For AlIn3Sb2P2 (Amm2), the uniaxial stress depends on the strain along [100] under uniaxial stress. We look for the setting that gives 0.72 GPa, within 0.20 GPa, using r2SCAN in VASP. The available settings are limited to -2, -1, +1 and +2 %. Other settings cannot be computed.

The first run, at −1 %, gives −0.84 GPa.

Here the result is too low. Since more stretching needs more tensile stress, we can tell where to look rather than guess. The next run uses +2 %, and it yields 1.56 GPa.

From the last two points, a straight line predicts the target at roughly +0.9 %. At +1 %, the nearest available setting, we get 0.79 GPa.

This meets the target of 0.72 GPa within the tolerance. The search took three runs.